This protocol describes a search for the strain along [111] under uniaxial stress at which the mean nearest-neighbour distance of SiGe5N8 (F-43m) equals 1.920 Å within 0.001 Å. All runs use PET-OMat-S in UPET 0.3.1. In this protocol, the allowed settings are fixed to 0, +1.5, +3 and +4.5 %. Intermediate settings cannot be run.

We start at 0 % and obtain 1.898 Å. Known from physics: stretching a crystal usually moves its atoms apart. With the current value too low, the search moves to +1.5 % and obtains 1.905 Å.

A straight line through the two latest points gives about +4.7 %. We run the nearest available setting, +4.5 %, and get 1.919 Å. With this, the target of 1.920 Å is met within the tolerance, and the search stops.